# Finding the biaxial strain in the (0001) plane at which BeO (wurtzite) reaches a set band gap

For BeO (wurtzite), the band gap depends on the biaxial strain in the (0001) plane. Runs with PBE in GPAW 26.7.0 find the biaxial strain in the (0001) plane that gives 7.674 eV, within 0.010 eV. The structures used here come from a relaxation with PBEsol. That step came first. Calculations can be done at -1.5, -1, -0.5 and 0 % and at no other setting.

First run at −1 %. Result: 7.754 eV. The value is too high. One run does not show the direction. A second run at 0 % gives 7.572 eV. From the last two runs, a straight line puts the target at about −0.56 %. At −0.5 %, the closest setting, the run gives 7.678 eV. The setting −0.5 % gives 7.678 eV, which meets the target. The search used three runs.